We search 8 crystals with the antifluorite structure for a crystal with a lattice parameter a of 5.439 Å, accepting deviations up to 0.100 Å. Each candidate is calculated separately with PET-OMat-S+D3(BJ) in UPET.

The following table lists the mean atomic mass of each candidate, which is already known.

```
candidate  mean atomic mass (u)
Ag2S                         83
Na2O                         21
K2Te                         69
Li2S                         15
Li2O                         10
Cu2S                         53
Na2S                         26
Rb2Se                        83
```

Among crystals with the antifluorite structure, a higher mean atomic mass has in earlier results mostly gone together with a larger lattice parameter a. The search uses this to decide which candidate to try.

The search starts with Rb2Se, whose lattice parameter a is calculated to be 7.990 Å. The result is above the target, so we continue with Na2O, a candidate with a lower mean atomic mass (21 u), and obtain 5.488 Å. The crystal therefore matches the target within the tolerance and is the one the search was looking for.